# Selecting from crystals that contain carbon a crystal with a wanted density

Find, among 12 crystals that contain carbon, one with a density of 10.36 g/cm³ within 0.40 g/cm³. Each candidate is calculated in turn with PET-OMAD-S in UPET. Each candidate's mean atomic mass is available from the start:

| candidate | structure | mean atomic mass (u) |
|---|---|---|
| ZrHf3CN3 | Pm | 85 |
| SrHfC3N6 | R3 | 35 |
| ZrTa2C3 | P2_1/m | 82 |
| SiC | Amm2 | 20 |
| ZrCO4 | I4_1/amd | 28 |
| Al2CS | R3m | 25 |
| Ti2CS | P6_3/mmc | 35 |
| Ta5NbC3 | P31m | 115 |
| Ta3WC4 | Pmmm | 97 |
| Si4SnC5 | R3m | 29 |
| HfSi4CN8 | Pm | 30 |
| Zr4AlCdC2 | P-6m2 | 66 |

Earlier results for crystals that contain carbon show that a higher mean atomic mass mostly goes with a higher density. This guides the choice.

We start with Ti2CS: 4.80 g/cm³.

The result is below the target, so we move to a higher mean atomic mass and take ZrTa2C3, at 82 u. Result: 11.84 g/cm³.

Linear estimate from the last two results: a mean atomic mass of about 72 u. The closest remaining candidate is Zr4AlCdC2, at 66 u. It gives 6.31 g/cm³.

Solution. To reach 10.36 g/cm³, the wanted crystal would need a mean atomic mass between 66 u and 82 u, as follows from the results and the search rule. No untried candidate falls in this interval, and the search closes here. The closest value obtained was 11.84 g/cm³, for ZrTa2C3.